Search over biaxial strain in the (001) plane for the density of NiWO4 (P2/c)

NiWO4 (P2/c): vary biaxial strain in the (001) plane until the density is 7.892 g/cm³ (tolerance 0.020 g/cm³). Calculated with r2SCAN using VASP. Runs are available only at -1.5, -0.75, 0, +0.75 and +1.5 %.

The first calculation, at 0 %, gives 7.968 g/cm³.

Value so far is too high. Since stretching a crystal usually lowers its density, the next setting is +0.75 %, which gives 7.893 g/cm³.

This is within the tolerance around the target of 7.892 g/cm³, so the search ends here after two runs.